The task here is to pick out, from 10 crystals of space group R3, one with an effective hole mass of 0.592 mₑ to within 0.070 mₑ. The effective hole mass is calculated one crystal after another, using PBEsol in VASP.

Here is the band gap for each candidate, taken from earlier calculations.

```
candidate   band gap (eV)
Hf3Si3N8            2.719
Lu2InSbO6           2.193
MnIn2CdCl6          1.745
Ag6BiPS6            0.977
TiPbBi2O6           2.020
Cd6TeSeS4           0.701
Ni3WO6              0.455
La5AlO9             3.874
TiCdSb2S6           0.755
AlGa3S6             1.092
```

The choice leans on earlier results for crystals of space group R3, where a larger band gap has mostly meant a larger effective hole mass.

First candidate: Cd6TeSeS4. Its effective hole mass comes out at 0.248 mₑ. The result is below the target, so the next candidate should have a larger band gap. AlGa3S6 has 1.092 eV and comes out at 0.570 mₑ. That matches the target of 0.592 mₑ, and the search is done after two runs.